## A search among crystals of four elements for a given minimum direct gap

The target is a minimum direct gap of 1.885 eV, within 0.060 eV. There are 11 crystals of four elements to choose from. Each is calculated in turn with HSE06 in VASP. The candidates and their known mean atomic masses are listed below.

```
candidate,mean atomic mass (u)
Cu2HgSiSe4 (I-42m),83.96
MgScNO (P4/mmm),24.82
Sr2NbAlO6 (P4/mmm),39.11
GaAgHg2Te4 (I-42m),136.15
Cd4SiGeO8 (P2/m),48.45
Al4GaAs3P2 (I-4m2),46.44
Cu2HgGeS4 (I-42m),66.07
AlGaCu2Te4 (Pc),91.77
LiAlCd2Te4 (I-42m),96.14
TaCuAg2Te4 (P-42m),121.33
ZrTi2SiO8 (Cmmm),28.59
```

We choose candidates using a trend in earlier results for crystals of four elements. In these, the minimum direct gap is mostly smaller when the mean atomic mass is higher.

The first candidate is LiAlCd2Te4. Its minimum direct gap comes out at 2.385 eV. The result is above the target. The next choice is TaCuAg2Te4, with a higher mean atomic mass of 121.33 u. It gives 2.302 eV. The value exceeds the target. GaAgHg2Te4, whose mean atomic mass is higher at 136.15 u, is calculated next. It gives 0.551 eV. The search ends without a match. From the results so far and the search rule, the wanted crystal should have a mean atomic mass between 121.33 u and 136.15 u. No untried candidate lies in that range. The closest result was that of TaCuAg2Te4, at 2.302 eV.